### Crystal selection by maximum zone-centre phonon frequency without LO shift among crystals of three elements

Target: maximum zone-centre phonon frequency without LO shift of 391 cm⁻¹, tolerance 20 cm⁻¹. Candidates: 11 crystals of three elements. Method: MACE-MPA-0. Program: MACE 0.3.16. Calculations are made one candidate at a time. Values of volume per atom for all candidates are available from earlier calculations and are given in the table.

```
candidate	volume per atom (Å³)
MnZnPd4 (P2_1/m)	15.107
Mg5Hg2O7 (R-3m)	11.065
Cr2CdS4 (spinel)	19.648
HfVC (Pnma)	13.769
Al2CuRh (P4mm)	13.960
Cd2Sn3O8 (C2/m)	14.194
NbMoN2 (I4_1/amd)	10.768
Si4GeC5 (P3m1)	10.911
HgPt2Te3 (P-3m1)	26.216
LaRu3Si2 (P6/mmm)	16.970
InAsO4 (Cmmm)	11.532
```

In earlier results for crystals of three elements, crystals with a larger volume per atom mostly had a lower maximum zone-centre phonon frequency without LO shift, and this is used to direct the search. Candidate 1: Cr2CdS4. Calculated maximum zone-centre phonon frequency without LO shift: 351 cm⁻¹. Since the value falls short of the target, the search moves to a smaller volume per atom. LaRu3Si2, at 16.970 Å³, gives 377 cm⁻¹. The value lies within the tolerance around the target of 391 cm⁻¹, so this crystal is the one sought.